# Finding the pressure at which Al2In2Sb3As (Imm2) reaches a target density

This search targets a density of 6.219 g/cm³ (within 0.010 g/cm³) for Al2In2Sb3As (Imm2) by varying the pressure. All runs use r2SCAN in the unnamed code. For this question I was limited to 0, 0.5, 1 and 2 GPa.

I begin at 0.5 GPa, where I find 6.064 g/cm³. At this point my result was too low. It is known that pressure raises the density, so the next setting I chose was 1 GPa, and it yielded 6.121 g/cm³. Drawing a straight line through the two most recent results, I place the target at about 1.86 GPa. The calculation at 2 GPa, the closest setting available, yields 6.224 g/cm³. The result agrees with 6.219 g/cm³ within the tolerance, which concluded the search. In total I made three runs.

The table below lists all runs described above, in the order in which I performed them.

| pressure (GPa) | density (g/cm³) |
|---|---|
| 0.5 | 6.064 |
| 1 | 6.121 |
| 2 | 6.224 |